Let's search 11 sheets that contain iron for one whose maximum atomic spin moment comes to 3.88 μB, within 0.02 μB, calculating one candidate at a time with r2SCAN in VASP 6.6.1.

From earlier calculations we already know the mean nearest-neighbour distance of each candidate:

```
candidate	mean nearest-neighbour distance (Å)
FeClO	2.118
FeBr2	2.613
Zn3FeBr8	2.621
MgFeI3Cl	2.698
MgFeBr3Cl	2.569
ScFeCl6	2.405
CrFeBr6	2.512
FeCl3	2.381
Mg2Fe2I5BrCl2	2.674
FeI2	2.828
MgFeI2BrCl	2.654
```

Here is what guides the choice: among sheets that contain iron, a larger mean nearest-neighbour distance mostly goes with a smaller maximum atomic spin moment, going by earlier results.

First up is MgFeI2BrCl, at 3.53 μB. This undershoots. The search turns to FeCl3, whose mean nearest-neighbour distance is smaller at 2.381 Å. The result is 3.98 μB. Taking a straight line through the last two results, the target lands at a mean nearest-neighbour distance near 2.442 Å, so we try ScFeCl6, at 2.405 Å, and get 4.00 μB. So ScFeCl6 is a step the wrong way, which tells us there's more to this than the mean nearest-neighbour distance. To come down, we choose CrFeBr6, whose mean nearest-neighbour distance is larger, at 2.512 Å. Its result is 3.89 μB. So the search is over, since this crystal is the one being looked for.